**Finding the biaxial strain in the (0001) plane that gives Na6BiP (R-3m) a chosen density**

In this part I wanted to find out at which biaxial strain in the (0001) plane the density of Na6BiP (R-3m) reaches 3.300 g/cm³, within 0.010 g/cm³. To answer this I ran calculations with PBE+D3(BJ) in SIESTA. I could only run the calculations at 0, +1.2, +2.4 and +3.6 %.

The first calculation was at 0 %, and the result was 3.370 g/cm³.

Because stretching a crystal usually lowers its density, and my value was too high, I tried +1.2 % next and obtained 3.295 g/cm³.

The result is within the tolerance, which ended the search after two runs.